At which biaxial strain in the (010) plane does the mean nearest-neighbour distance of MnFeNiPt (Pmmm) reach 2.6198 Å, within 0.0007 Å? Calculations with PBE in VASP should answer this. Keep in mind that runs are restricted to 0, +0.8, +1.6 and +2.4 %.

The search begins at 0 %, with a result of 2.6296 Å.

We started at the end of the range, and the result came out too high. That leaves settings on one side only. Next is +0.8 %, which gives 2.6247 Å.

The last two runs, joined by a straight line, point to about +1.60 %. So the next run is at +1.6 %, the nearest setting available, and it gives 2.6201 Å.

That matches 2.6198 Å within the tolerance, so no more runs are needed.